We want the biaxial strain in its plane at which TiSe2 (single layer) has a mean nearest-neighbour distance of 2.5618 Å. A tolerance of 0.0005 Å is allowed. The runs use PET-OMat-S in UPET 0.3.1. The setting is limited to a fixed set. It can take -0.5, 0, +0.5 and +1 %, and nothing in between.

The first run is at 0 %. It gives 2.5652 Å. The current result is too high. We know that stretching a crystal usually moves its atoms apart. So we move to -0.5 %. The result there is 2.5619 Å. That is close enough to 2.5618 Å. We stop here.